At which biaxial strain in the (010) plane does LuTaO4 (C2/c) reach a mean nearest-neighbour distance of 1.9608 Å, within 0.0005 Å? PBE calculations in VASP answer this. Runs can be made at -1.5, -1, -0.5 and 0 % only.

The first run, at 0 %, gives 1.9676 Å.
Value too high. Since stretching a crystal usually moves its atoms apart, next: −1 %, giving 1.9607 Å.
The result is close enough to 1.9608 Å, so the search is complete after two runs.
By interpolation, exactly 1.9608 Å corresponds to about −0.986 %.